Calculations with r2SCAN in GPAW are used to identify which of 12 crystals of space group R3m reaches an effective electron mass of 0.24 mₑ, within 0.04 mₑ, by taking the candidates one at a time. The minimum direct gap of every candidate is already known from earlier calculations, as the following table shows.

| candidate | minimum direct gap (eV) |
|---|---|
| AgNO3 | 2.8 |
| SrZrO2 | 0.8 |
| NaBrO3 | 3.8 |
| CsGeI3 | 1.1 |
| CaZnO2 | 2.0 |
| GaAlSb2 | 0.7 |
| GaBSbAs | 1.1 |
| TlGeI3 | 1.1 |
| CsClO3 | 5.7 |
| K4ZnAsP | 1.3 |
| ScGe3H3O6 | 2.6 |
| CdHgS2 | 0.6 |

In earlier results for crystals of space group R3m, a larger minimum direct gap has mostly been accompanied by a larger effective electron mass. We use this trend to decide which of the candidates to examine. The search begins with NaBrO3, which yields 0.64 mₑ. Being above the target, the result points toward a smaller minimum direct gap, so we calculate ScGe3H3O6 (2.6 eV) and find 0.87 mₑ. With ScGe3H3O6, the value moved away from the target rather than toward it. This shows that the minimum direct gap is not the only factor, and the search goes on. Since the value lies above the target, we turn to a crystal with a smaller minimum direct gap, namely CdHgS2 with 0.6 eV, and obtain 0.07 mₑ. The result falls short of the target. We therefore choose K4ZnAsP, with its larger minimum direct gap of 1.3 eV, and the calculation gives 0.28 mₑ. With that, the search is over, since this crystal matches the target within the tolerance after four runs.